The target is a minimum direct gap of 3.19 eV ± 0.02 eV for ZnGa2S4 (I-42m). The thickness of a film with (101) faces is varied, and each setting is evaluated with HSE06@PBE in GPAW 26.7.0. All structures were relaxed beforehand with r2SCAN, and these geometries were kept for the present calculations. No settings other than 4.7, 9.3, 14 and 18.6 Å are accessible in the calculations.

At 14 Å, the first calculation yielded 3.09 eV.

A value below the target was obtained, and one run alone gives no direction, so 9.3 Å was tried next, with the result 3.20 eV. The required value of 3.19 eV is reproduced within the tolerance. No further settings were tried.